## Search for a target minimum direct gap among crystals of space group I4/mcm

Which of 9 crystals of space group I4/mcm has a minimum direct gap of 4.4 eV, within 0.1 eV? To answer this, the minimum direct gap is computed with r2SCAN, using Quantum ESPRESSO, for one candidate at a time. Structural relaxation was done separately, with PBEsol, before the properties were calculated. The following table gives the known mean atomic mass of every candidate.

| candidate | mean atomic mass (u) |
|---|---|
| Cs3CdCl5 | 76.49 |
| Ba3TiO5 | 59.98 |
| Sr3TiO5 | 43.41 |
| SrTiO3 | 36.70 |
| Cs3ZnCl5 | 71.26 |
| BaZrO3 | 55.31 |
| SrHfO3 | 62.82 |
| LaScO3 | 46.37 |
| SrZrO3 | 45.37 |

In earlier results for crystals of space group I4/mcm, those with a higher mean atomic mass mostly had a larger minimum direct gap. The search relies on this trend when choosing candidates. Starting with SrTiO3, the search obtains a minimum direct gap of 2.5 eV. Because the last result is too low, the search moves to a crystal with a higher mean atomic mass, namely Cs3ZnCl5 (71.26 u). The result is 5.1 eV. A straight line through the last two results places the target at a mean atomic mass of about 61.96 u. Of the remaining candidates, SrHfO3 comes nearest, with 62.82 u, and it gives 4.4 eV. Since this result is within the tolerance of the target value, the search among the candidates is complete.